## Selection of a crystal by minimum direct gap from crystals of four elements

The target was a minimum direct gap of 1.06 eV, within 0.08 eV, among 12 crystals of four elements. Each candidate was calculated separately with revPBE+D3(BJ) in GPAW. The geometries used here came from an earlier relaxation with PBE. The mean atomic mass was already known for every candidate, as listed below.

```
candidate,structure,mean atomic mass (u)
CsLi6BiO6,R-3m,34.25
LuAgPF,R3m,83.20
GaInAsP,R3m,72.61
AlInCu2O4,P-3m1,41.61
AlInCu2Se4,P-3m1,73.10
NaLi6BiO6,R-3m,26.40
MgZnGeO4,I2_12_12_1,32.33
AlAgTeSe,Cc,85.36
LuAlGa2O6,R3,43.74
SiSn2CO8,C2,33.79
RbLi6BiO6,R-3m,30.86
Al2Ga2AsP3,Amm2,45.16
```

Earlier results for crystals of four elements had shown that those with a higher mean atomic mass mostly had a smaller minimum direct gap. This guided the choice of candidates. The first candidate, LuAlGa2O6, gave a minimum direct gap of 3.40 eV. The result exceeded the target, and AlAgTeSe, whose mean atomic mass was 85.36 u, was chosen for its higher mean atomic mass. It gave 1.10 eV. This was the crystal that had been looked for, and the search ended.